### Screening crystals of space group Pmm2 that contain oxygen for a given band gap

This section searches 8 crystals of space group Pmm2 that contain oxygen for one with a band gap of 2.95 eV within 0.10 eV. Each candidate's band gap is calculated in turn with AM05, using VASP. The candidates and their volume per atom, as obtained in earlier calculations, are tabulated below.

```
candidate  volume per atom (Å³)
ZrGeSn2O8                 11.00
ZrHf2GeO8                 10.75
BaZr2SnO6                 14.59
BaSrZr2O6                 14.46
Sr2ZrTiO6                 13.23
BNO2                       9.56
BaZr2GeO6                 14.40
BaZr2PbO6                 14.61
```

Earlier results for crystals of space group Pmm2 that contain oxygen show that those with a larger volume per atom mostly have a larger band gap, and this guides the choice of candidates. A first calculation, for BNO2, returns 0.30 eV. With the value below the target, a candidate with a larger volume per atom is needed, and BaZr2PbO6 (14.61 Å³) gives 3.36 eV. A straight line through the two most recent results gives an estimated volume per atom of 13.93 Å³ for the target. BaZr2GeO6, whose volume per atom of 14.40 Å³ is the nearest available, gives 3.11 eV. Since the result is above the target, Sr2ZrTiO6 is chosen next for its smaller volume per atom of 13.23 Å³. Its result is 2.53 eV. On the basis of the search rule and the values obtained, the required volume per atom lies between 13.23 Å³ and 14.40 Å³. None of the candidates not yet calculated has a volume per atom in this interval, and the search therefore stops here. The nearest value obtained was 3.11 eV, for BaZr2GeO6.